The aim was to find which of 11 crystals of space group R3m has a volume per atom of 12.5 Å³, within 0.8 Å³. Candidates were calculated one after another using PBE in VASP 6.6.1. The mean atomic mass of each candidate is already known and is listed below.

| candidate | mean atomic mass (u) |
|---|---|
| LiInTe2 | 94.24 |
| HfTaSiC | 99.88 |
| Hf3Ti2CN4 | 69.92 |
| Li2MgGe2Pb | 65.11 |
| Dy2Al5Fe12 | 59.48 |
| KTaO3 | 53.61 |
| AlGa3As2P2 | 55.99 |
| Ca2TiSnO6 | 34.27 |
| Al3In2Sb4P | 82.86 |
| SnPb3 | 185.08 |
| Ge3PbSe3S | 86.76 |

Among crystals of space group R3m, a higher mean atomic mass mostly goes with a larger volume per atom, according to earlier results. We use this to guide the search.

Al3In2Sb4P was calculated first and gave a volume per atom of 30.5 Å³.

The value was too high. The next candidate, KTaO3, has a lower mean atomic mass of 53.61 u, and it gave 13.1 Å³.

It is therefore the crystal that was looked for. The search required two runs.